The task was to find which of 13 crystals of four elements had a longitudinal speed of sound of 3.7 km/s, within 0.1 km/s. The longitudinal speed of sound was calculated with PET-OMat-S in UPET for one candidate at a time. We started from the volume per atom of the candidates, which earlier calculations had already provided, as given below.

| candidate | structure | volume per atom (Å³) |
|---|---|---|
| ZrTaCo4Si4 | Cmmm | 13.1 |
| BaHfCCl | R3m | 21.0 |
| Si4Ge4SnC | R3m | 20.8 |
| ZnAl2SnN4 | Pm | 12.2 |
| YSc2InN4 | Cmmm | 12.7 |
| AlIn5As3N3 | P3m1 | 21.3 |
| Sc6InSnC2 | Fm-3m | 18.8 |
| NaLiGa2Se4 | C222_1 | 27.0 |
| HfTi3CrN5 | I4mm | 10.0 |
| Al3GaIn4N8 | Cm | 13.3 |
| YTa3Mn3Ge6 | P6mm | 16.8 |
| ZrCu2PbSe4 | Pm | 23.2 |
| TaNbWC3 | I4mm | 11.1 |

We used a trend seen in earlier results for crystals of four elements: a larger volume per atom mostly went with a lower longitudinal speed of sound.

The first candidate was AlIn5As3N3, whose longitudinal speed of sound came out at 4.4 km/s. Since the value was too high, the next candidate had a larger volume per atom. This was ZrCu2PbSe4, with a volume per atom of 23.2 Å³, and it gave 3.7 km/s. This was the crystal we had been looking for, and the search ended there.